A search among crystals that contain bromine for a crystal with a given formation energy

Aim of this experiment: find, among 8 crystals that contain bromine, one with a formation energy of −1.56 eV/atom (tolerance 0.04 eV/atom). Method: PBE in GPAW, one candidate after the other. The following table gives, for each candidate, the volume per atom as found in earlier calculations.

```
candidate,structure,volume per atom (Å³)
Ca2BiBr,P-6m2,34.372
InCd2SbS4Br2,Cm,27.916
Cs2Sn4Br5Cl5,Cm,35.939
Cs4HBr2F,Cmmm,38.176
CsRbGe2Br6,P4/mmm,35.114
InCdS2Br,C2/m,25.265
Cu2BrCl,P3m1,21.904
Na4Br3Cl,Pm-3m,26.392
```

The choice is guided by earlier results for crystals that contain bromine. In those, crystals with a larger volume per atom mostly show a lower formation energy. We start with CsRbGe2Br6 and obtain a formation energy of −1.18 eV/atom. The value exceeds the target. A candidate with a larger volume per atom is Cs4HBr2F (38.176 Å³), and its result is −1.58 eV/atom. The search is complete: this is the crystal we were after, found after two runs.